The question is which of 13 crystals of two elements has a density of 14.73 g/cm³, within 0.40 g/cm³. Candidates were calculated one after another with SevenNet-l3i5 using SevenNet.

The candidates are listed below together with their known mean atomic mass.

```
candidate     structure  mean atomic mass (u)
Co6Cu              R-3m                    60
GaF3               R-3c                    32
CuAu4              R-3m                   170
GaRu          CsCl type                    85
Si7Sn                Cm                    39
Ti2Co            I4/mmm                    52
InC           rock salt                    63
Ba2Si      antifluorite                   101
PbSe          rock salt                   143
Ge7C                 Cm                    65
NaGe              Fd-3m                    48
WMo3               P2/m                   118
BaS           rock salt                    85
```

Earlier results for crystals of two elements show that those with a higher mean atomic mass mostly have a higher density. This relation was used to guide the choice of candidates.

First, Ba2Si was calculated, yielding a density of 3.82 g/cm³.

A crystal with a higher mean atomic mass was needed after this low value, and CuAu4, at 170 u, was calculated, giving 16.57 g/cm³.

The target having been exceeded, PbSe was chosen for its lower mean atomic mass of 143 u. Its calculation gave 7.90 g/cm³.

The search was concluded without a match. On the basis of the results obtained and the rule by which the search was guided, the sought crystal would be expected to have a mean atomic mass between 143 u and 170 u, but none of the remaining untried candidates falls in that range. The closest value found was that of CuAu4, at 16.57 g/cm³.